Searching crystals that contain tellurium for a given maximum zone-centre phonon frequency without LO shift

Among 13 crystals that contain tellurium, one is sought whose maximum zone-centre phonon frequency without LO shift is 285.9 cm⁻¹, within 7.0 cm⁻¹. Each candidate is calculated in turn, using MACE-MPA-0 in MACE.

Below, the mean nearest-neighbour distance of each candidate is given. All values stem from earlier calculations.

| candidate | structure | mean nearest-neighbour distance (Å) |
|---|---|---|
| Ba4Te3Se | Pm-3m | 3.495 |
| HgPt2Te3 | P-3m1 | 2.696 |
| LiTi2Te4 | spinel | 2.698 |
| TiWTe8 | P422 | 2.839 |
| GaIn2BTe6 | P-6m2 | 2.657 |
| RuTeSe | Pmn2_1 | 2.540 |
| AlGaPbTe4 | I222 | 2.782 |
| Ag2GePbTe4 | Ama2 | 2.738 |
| AlAuTeSe | P4/nmm | 2.635 |
| Ge4TeSeS2 | I-4m2 | 2.724 |
| TiPbTeO2 | P4/mmm | 2.377 |
| Zn3TeSeS | P3m1 | 2.455 |
| Ge2Sn2TeO | P4mm | 2.762 |

Earlier work on crystals that contain tellurium gives a rule. A larger mean nearest-neighbour distance mostly means a lower maximum zone-centre phonon frequency without LO shift. The search follows this rule. The search starts with HgPt2Te3. It gives 179.0 cm⁻¹. Since this is too low, TiPbTeO2 is chosen next. Its mean nearest-neighbour distance, 2.377 Å, is smaller. It gives 314.9 cm⁻¹. By a linear estimate, the target needs a mean nearest-neighbour distance of about 2.445 Å. Among the remaining crystals, Zn3TeSeS is closest (2.455 Å). It gives 281.6 cm⁻¹. Zn3TeSeS gives 281.6 cm⁻¹, which meets the target.